# Finding the shear strain between [0001] and [1-100] at which Ga7AsP6 (R3m) reaches the wanted minimum direct gap

For Ga7AsP6 (R3m), I look for the shear strain between [0001] and [1-100] at which the minimum direct gap comes to 1.05 eV, within 0.02 eV, using PBE in Quantum ESPRESSO 7.5. Keep in mind that the setup allows 0, +2.25, +4.5 and +6.75 % and nothing else.

I start at +4.5 % and get 1.08 eV. Too high so far, and one point does not show which way to move. A second run at 0 % gives 1.15 eV. From the last two runs, a linear estimate gives about +6.4 %. The nearest available setting is +6.75 %, and there I get 1.00 eV. Although 1.05 eV falls between the results for the neighbouring settings +4.5 % and +6.75 %, neither of them comes within the tolerance, so the search ends without a match. Of the two, +4.5 % comes closest with 1.08 eV, and interpolating linearly between them puts the target near +5.3 %.